The search covers 16 crystals of three elements. Sought: a density of 9.2 g/cm³ within 0.3 g/cm³, calculated with r2SCAN in the unnamed plane-wave code, one candidate per run.

The mean atomic mass is already known for each candidate:

```json
[
  {"candidate": "LuPO4", "structure": "I4_1/amd", "mean atomic mass (u)": 45},
  {"candidate": "TiTaN2", "structure": "R-3m", "mean atomic mass (u)": 64},
  {"candidate": "TiCo6Mo", "structure": "P-6m2", "mean atomic mass (u)": 62},
  {"candidate": "VWC", "structure": "I-4m2", "mean atomic mass (u)": 82},
  {"candidate": "FeCoNi2", "structure": "F-43m", "mean atomic mass (u)": 58},
  {"candidate": "Sn3PbO8", "structure": "Cmmm", "mean atomic mass (u)": 58},
  {"candidate": "Sc3HfRu8", "structure": "R3m", "mean atomic mass (u)": 93},
  {"candidate": "Fe5Co4Pt", "structure": "P4/mmm", "mean atomic mass (u)": 71},
  {"candidate": "Ti2AlPt", "structure": "P3m1", "mean atomic mass (u)": 79},
  {"candidate": "LaWB4", "structure": "Cmmm", "mean atomic mass (u)": 61},
  {"candidate": "Zr2SiC", "structure": "Pmc2_1", "mean atomic mass (u)": 56},
  {"candidate": "Al3Sb2P", "structure": "P3m1", "mean atomic mass (u)": 59},
  {"candidate": "In2SiF6", "structure": "Fm-3m", "mean atomic mass (u)": 41},
  {"candidate": "Ga2AsN", "structure": "P3m1", "mean atomic mass (u)": 57},
  {"candidate": "Hf5GeN8", "structure": "Pm", "mean atomic mass (u)": 77},
  {"candidate": "Ti3CN2", "structure": "Immm", "mean atomic mass (u)": 31}
]
```

Guide for the search: in crystals of three elements, earlier results pair a higher mean atomic mass mostly with a higher density.

For TiTaN2, calculated first, the result is 10.6 g/cm³. Since the value is above the target, Zr2SiC follows, with its lower mean atomic mass of 56 u. It gives 6.3 g/cm³. A linear estimate through the last two points gives a mean atomic mass of about 61 u. Candidate LaWB4 (61 u) is nearest and gives 8.7 g/cm³. Straight-line estimate: mean atomic mass 62 u. Next: TiCo6Mo, at 62 u. Result 9.3 g/cm³. The target was 9.2 g/cm³, and this crystal meets it. Search stopped after four runs.